We look for a volume per atom of 7.8 Å³, within 0.5 Å³, among 17 crystals that contain iron. Each candidate gets its own PBE calculation in VASP. The table lists the mean atomic mass of each candidate, which is already known:

```
candidate             mean atomic mass (u)
DyZrFeSn4 (Cmcm)                       112
Fe6As2P (Imm2)                          57
LuFeGeSn3 (Cmmm)                       110
V3Fe2Si3 (Cmcm)                         44
TaFeN2 (P-6m2)                          66
LuFe2 (cubic Laves)                     96
BaSm2FeS5 (I4/mcm)                      73
FeCu2 (fluorite)                        61
FeCoNiPb (F-43m)                        95
FeCoB2 (P2_1/m)                         34
HoTiFe8Co3 (Imm2)                       64
Ho9Fe5Si8 (Immm)                        90
ScTiFeCo3 (P6_3/mmc)                    54
Cr10FeSb6 (P-31m)                       77
HoFeCo3B (P6/mmm)                       68
Fe2NiAu3 (Fd-3m)                       127
NdFe2Co2Ge2 (Pnnm)                      74
```

Earlier work on crystals that contain iron links mean atomic mass to volume per atom. A higher mean atomic mass mostly comes with a larger volume per atom. The choice of candidates follows this. First comes NdFe2Co2Ge2. The calculated volume per atom is 15.1 Å³. Above target. We move to a lower mean atomic mass and calculate FeCoB2, at 34 u. This gives 7.9 Å³. The result matches the target within the tolerance. The search ends with this crystal after two runs.